Selecting among crystals of space group P4/mmm by density

Among 15 crystals of space group P4/mmm, the task is to find one with a density of 5.8 g/cm³, within 0.2 g/cm³. The density is calculated with SevenNet-0 in SevenNet, one candidate at a time. For each candidate, the mean atomic mass is already known and is given in the following table.

\begin{tabular}{lr}
\hline
candidate & mean atomic mass (u) \\
\hline
NbSnPb2O6 & 72 \\
Mn6PdRuN2 & 57 \\
V3Cr5 & 52 \\
Mn6GaCdC2 & 54 \\
Fe5CoCuPt & 75 \\
Sr2ScBiO6 & 53 \\
CrGa2Fe & 62 \\
Ca2MgAsN & 39 \\
SnPb3Te4 & 156 \\
Mn2ZnAu & 93 \\
ScNbSn2O6 & 47 \\
TiCo6Mo & 62 \\
Pr2VCrO6 & 48 \\
K2SnPbF6 & 52 \\
TiIn & 81 \\
\hline
\end{tabular}

Among crystals of space group P4/mmm, a higher mean atomic mass has mostly gone together with a higher density in earlier results, and the search uses this to choose the next candidate.

A first calculation for Mn6GaCdC2 gives a density of 7.5 g/cm³.

Since the value is too high, the next choice is Ca2MgAsN, with a lower mean atomic mass of 39 u. The result is 3.3 g/cm³.

A straight line through the last two results puts the target at a mean atomic mass of about 48 u. Of the candidates left, Pr2VCrO6 comes nearest, at 48 u, and it gives 6.5 g/cm³.

From the last two results, a straight line reaches the target at a mean atomic mass of roughly 46 u. The remaining candidate closest to this is ScNbSn2O6, at 47 u, and it gives 5.7 g/cm³.

This crystal meets the requirement, and the search ends here.